# Search over biaxial strain in the (001) plane for a wanted mean nearest-neighbour distance of NiSi3P4 (I-42m)

At which biaxial strain in the (001) plane does the mean nearest-neighbour distance of NiSi3P4 (I-42m) reach 2.2175 Å within 0.0005 Å? Determined by calculations with SevenNet-0 in SevenNet. Only the settings -1, 0, +1 and +2 % are available for runs.

At +2 % the value is 2.2208 Å.

The result is too high, and stretching a crystal usually moves its atoms apart. The search therefore continues with +1 %, giving 2.2172 Å.

The search is complete after two runs, as this result lies within tolerance.

Exactly 2.2175 Å lies at about +1.08 %, interpolated between runs.